Pressure as a handle on the volume per atom of TiVSi2 (Cmmm)

For TiVSi2 (Cmmm), the task is to tune the pressure until the volume per atom is 12.826 Å³ to within 0.050 Å³. The calculations were done with PBE in Quantum ESPRESSO. The calculations can only be done at 0, 4, 8 and 12 GPa. Any answer has to come from that set.

At 4 GPa, the first calculation comes out at 13.455 Å³. The current value is too high, and pressure lowers the volume per atom. That makes 12 GPa the sensible next step. It gave 12.858 Å³. This one is inside the tolerance, which ends the search.